# Adjusting pressure to reach a specified mean nearest-neighbour distance in ZrTi2N3 (P-3m1)

The aim is to find the pressure at which ZrTi2N3 (P-3m1) has a mean nearest-neighbour distance of 2.124 Å, within 0.001 Å. Each run is an LDA calculation in Quantum ESPRESSO 7.5. No settings other than 0, 2.5, 5 and 7.5 GPa can be run.

A first calculation at 0 GPa yields 2.130 Å. Value too high. The correction follows from the fact that pressure usually brings the atoms closer together, so 5 GPa is run next and gives 2.118 Å. A linear estimate from the last two runs puts the target near 2.5 GPa. The next run is at 2.5 GPa, the closest setting available, and gives 2.124 Å. This is within the tolerance, and the search ends after three runs.